Matching a specified minimum direct gap among films that contain antimony

Among 9 films that contain antimony, a crystal with a minimum direct gap of 0.961 eV (tolerance 0.040 eV) is sought. Each candidate is calculated separately with PBE in Quantum ESPRESSO 7.5.

Earlier calculations give the following values of mean nearest-neighbour distance for the candidates.

| candidate | crystal structure | film | mean nearest-neighbour distance (Å) |
|---|---|---|---|
| Co2SbAsS2(001) | P2_1 | 17.2 Å | 2.30 |
| In6BiSb3As2(11-20) | – | 7 Å, As at the surface | 2.80 |
| GaAgSbCl(11-20) | R3m | 8.7 Å | 2.50 |
| Na3Li3Sb2(11-20) | P3m1 | 10.1 Å | 2.89 |
| SrSb2O6(11-20) | P-31m | 8.1 Å | 2.02 |
| AlInSbP(11-20) | P3m1 | 8.5 Å | 2.51 |
| GaSb(110) | – | 9 Å, Sb at the surface | 2.68 |
| In3Sb2P(11-20) | P3m1 | 9.1 Å | 2.71 |
| Sr4Sb2O(100) | I4/mmm | 5.0 Å | 2.82 |

Selection rule, valid for films that contain antimony: a larger mean nearest-neighbour distance mostly indicates a smaller minimum direct gap, according to earlier results.

Run 1, In6BiSb3As2(11-20): 0.456 eV. Since the value falls short of the target, the search moves to a smaller mean nearest-neighbour distance. AlInSbP(11-20), at 2.51 Å, gives 1.281 eV. From a linear estimate, the target corresponds to a mean nearest-neighbour distance near 2.62 Å. GaSb(110), with 2.68 Å, is the nearest remaining choice and gives 0.844 eV. The search ends here without a candidate. According to the rule that guided it and the values computed so far, the wanted crystal would have a mean nearest-neighbour distance from 2.51 Å to 2.68 Å, and none of the candidates not yet computed lies in that interval. Of the crystals computed, GaSb(110) came closest, at 0.844 eV.